Screening of crystals that contain nitrogen for a chosen maximum zone-centre phonon frequency without LO shift

Which of 9 crystals that contain nitrogen has a maximum zone-centre phonon frequency without LO shift of 617.71 cm⁻¹, within 4.00 cm⁻¹? To answer this, the maximum zone-centre phonon frequency without LO shift was calculated for one candidate at a time with PET-OMAD-S in UPET 0.3.1.

The mean atomic mass is already known for every candidate and is listed below.

```
candidate,structure,mean atomic mass (u)
AlIn3Sb2N2,Pmm2,80.37
ZrHf2TiN4,P2/m,69.01
AlB5Sb2N4,Cm,31.72
Zr2TiN3,I4/mmm,45.39
YIn2N3,Immm,60.09
TiMoCN,R3m,42.46
TiNb7N8,Cmmm,50.64
ScAl2GaN4,P2/m,28.08
Hf2Ta5N7,C2/m,97.13
```

Among crystals that contain nitrogen, a higher mean atomic mass has mostly gone with a lower maximum zone-centre phonon frequency without LO shift in earlier results, and the choice of candidates follows this trend.

First in line is ZrHf2TiN4, yielding 594.84 cm⁻¹. Below target. Next is YIn2N3, chosen for its lower mean atomic mass (60.09 u), with the result 504.29 cm⁻¹. This step, to YIn2N3, took the result away from the target despite the rule of thumb, and the mean atomic mass is therefore not all that matters. Since the value falls short, a candidate with a lower mean atomic mass comes next. That is Zr2TiN3 (45.39 u), which gives 615.78 cm⁻¹. The search thus ends with this crystal, which meets the target within the tolerance.